We sought the thickness of a film with (11-20) faces at which the band gap of LiInTe2 (P3m1) reaches 2.171 eV, within 0.060 eV. The band gap was calculated with PBEsol in GPAW 26.7.0. Only 4.5, 6.8, 9 and 11.3 Å are available as settings for the runs.

We started at 6.8 Å. This gives 1.249 eV. The value falls short of the target. A second run at 11.3 Å gives 0.926 eV. Since the result moved away from the target, we tried 4.5 Å instead. It gives 2.135 eV. The search ends at 4.5 Å, which gives 2.135 eV. This took three runs.